We wanted to find the biaxial strain in the (0001) plane at which TaWMo2C4 (P3m1) had a density of 11.555 g/cm³, give or take 0.020 g/cm³. For that we ran MACE-MPA-0 in MACE. Only the settings -1, 0, +1 and +2 % are admissible for the calculations.

The first run, at 0 %, gave 11.844 g/cm³. Since stretching a crystal usually lowers its density, and our value was too high, we went to +2 % next. It came out at 11.555 g/cm³. That landed within the tolerance, which ended the search.